The lattice parameter a of HfO2 (P4_2/nmc) should reach 3.605 Å within 0.002 Å. The share of Hf replaced by Zr is varied to find the point. Method: PBE, program: VASP. The available settings are 0, 25, 50, 75 and 100 %. No others can be run.

First setting 75 %. The value comes out as 3.614 Å. Above target. With one point the trend is unknown, so 25 % is tried next. Result: 3.597 Å. The last two points on a straight line give about 49 % for the target. The run goes to 50 %, the nearest option, and gives 3.606 Å. This is close enough. The search is complete after three runs.